We look for a band gap of 0.56 eV, within 0.04 eV, among 11 crystals that contain indium. The band gap is calculated with PBEsol in the unnamed plane-wave code, one candidate at a time.

Here is the mean nearest-neighbour distance of each candidate, as found in earlier calculations.

| candidate | mean nearest-neighbour distance (Å) |
|---|---|
| InAgO2 (R-3m) | 2.09 |
| AlIn3O6 (Cm) | 1.99 |
| Al2InSbAs2 (P3m1) | 2.54 |
| In2Co3Pd3Bi2 (Pmm2) | 2.53 |
| GaIn2As2N (I-4m2) | 2.34 |
| Li4InAg2Bi (R3m) | 2.81 |
| Al2Ga2InAs5 (Imm2) | 2.47 |
| GaIn2AsP2 (Cm) | 2.48 |
| InGe2Sb3Te4Se4 (Cm) | 2.74 |
| YGa2In3N6 (P3m1) | 2.26 |
| AlGaInAs2P (Cc) | 2.43 |

We can lean on earlier results for crystals that contain indium. In those, crystals with a larger mean nearest-neighbour distance mostly had a smaller band gap. The choice follows this trend.

Our first calculation is for Al2InSbAs2. It gives 0.00 eV. We are below the target. So we look for a smaller mean nearest-neighbour distance. YGa2In3N6, at 2.26 Å, gives 0.56 eV. It meets the target within the tolerance. We have found our crystal.